Using PET-OMat-S in UPET, we calculate the elastic constant C11 of 14 crystals that contain titanium one by one until a value of 511 GPa, within 10 GPa, is found.

For each candidate, the formation energy is already known from earlier calculations, and we list it below.

```
candidate           formation energy (eV/atom)
Ti2CoSi (F-43m)                          -0.37
Ti2MoSiC2 (P-6m2)                        -0.67
TiVHg (I4mm)                              0.15
TiTaNb2N4 (P4/mmm)                       -1.12
ZrHf2TiC2N2 (P3m1)                       -1.22
Ti2WSiC4 (P3m1)                           0.04
Ti2Ta2VN5 (P-6m2)                        -1.32
TiAlRh2 (P4/mmm)                         -0.93
TiSiC2 (P-4m2)                           -0.04
TiCo2Mo (Heusler)                        -0.08
Zr2TiNbN4 (P4/mmm)                       -1.55
TiAlWC (P6_3mc)                          -0.50
Ti3Ta3Al2 (R32)                          -0.18
Ti2CrC2N (I4mm)                          -0.81
```

The search is guided by a trend seen in earlier results for crystals that contain titanium, namely that those with a higher formation energy mostly have a lower elastic constant C11. For TiTaNb2N4, the first candidate, the calculation yields 422 GPa. To raise the value, the next candidate is Zr2TiNbN4, with a lower formation energy, namely -1.55 eV/atom. Its result is 514 GPa. The result agrees with the target within the tolerance, so the search ends with this crystal.